# Screening crystals of space group Immm for a target formation energy

Using PBEsol in VASP 6.6.1, I went through 9 crystals of space group Immm one at a time to find one with a formation energy of -0.6405 eV/atom, allowing 0.1000 eV/atom.

Values of mean nearest-neighbour distance for all candidates were available from earlier calculations, as follows:

```
candidate,mean nearest-neighbour distance (Å)
Ta2Nb3P5,2.457
Co2Ni3,2.429
NaLiCu2S2,2.270
Ti2TaNbO8,1.989
Ti4WN5,2.099
Mn2FeCo,2.399
YSc4N5,2.238
Ni4Rh,2.442
Mg5Zn2O7,2.106
```

In earlier results for crystals of space group Immm, the formation energy was mostly higher when the mean nearest-neighbour distance was larger, which I used to pick the next candidate. The first candidate was Mg5Zn2O7, and its formation energy came out as -2.4172 eV/atom. Too low, so I moved to a larger mean nearest-neighbour distance and tried Mn2FeCo, whose mean nearest-neighbour distance is 2.399 Å. The result was 0.1072 eV/atom. A straight line through the last two results put the target at a mean nearest-neighbour distance of about 2.312 Å. Of the crystals left, NaLiCu2S2 came nearest (2.270 Å), and it gave -0.6136 eV/atom. The result was within the tolerance, so the search among the crystals ended here after three runs.